**Setting the density of CoNiAu2Sn4 (C2/m) by adjusting the biaxial strain in the (001) plane**

We want the biaxial strain in the (001) plane at which CoNiAu2Sn4 (C2/m) has a density of 10.22 g/cm³, give or take 0.02 g/cm³, and find it with SevenNet-l3i5 in SevenNet. The set of possible runs is fixed: -4.5, -3, -1.5 and 0 %.

A first calculation at 0 % yields 10.16 g/cm³.

So far the result is too low, and we know that stretching a crystal usually lowers its density. That points to −1.5 % as the next setting. It gives 10.26 g/cm³.

Between the neighbouring settings −1.5 % and 0 % the result crosses 10.22 g/cm³, but neither run is within the tolerance, so no available setting will do. The closest result is 10.26 g/cm³, from −1.5 %. A linear estimate places the target at about −0.9 %.